The task in this exercise is to find the pressure that brings the lattice parameter a of Li2La2Ti3O10 (I4/mmm) to 3.8289 Å, to within 0.0030 Å, using PET-OMAD-S as implemented in UPET 0.3.1. Calculations are available only at the following settings: 0, 4, 8, 12 and 16 GPa.

The first run, at 12 GPa, gives 3.8205 Å. So far the result is too low. We know that pressure usually shortens the lattice parameters. Following that, the next run uses 8 GPa and yields 3.8301 Å. We have reached the target of 3.8289 Å within the tolerance, so we stop.